### Share of B replaced by Al and the lattice parameter a of BN (wurtzite)

At which share of B replaced by Al does the lattice parameter a of BN (wurtzite) reach 3.0596 Å, within 0.0200 Å? Calculations with PET-OMAD-S+D3(BJ) in UPET 0.3.1 answer this. We can compute results at 0, 16.7, 66.7, 83.3 and 100 %, and at no other setting.

We start at 66.7 %. The result is 2.9303 Å.

This value is too low. With only one run, the direction is open. A second run at 100 % gives 3.0963 Å.

Since the target lies between the results at 66.7 % and 100 %, we choose 83.3 %. This gives 3.0133 Å.

Two neighbouring settings, 83.3 % and 100 %, bracket the target of 3.0596 Å. Their results both fall outside the tolerance. No other settings lie between them. The best is 100 %, with 3.0963 Å. Interpolating in a straight line gives about 93 %.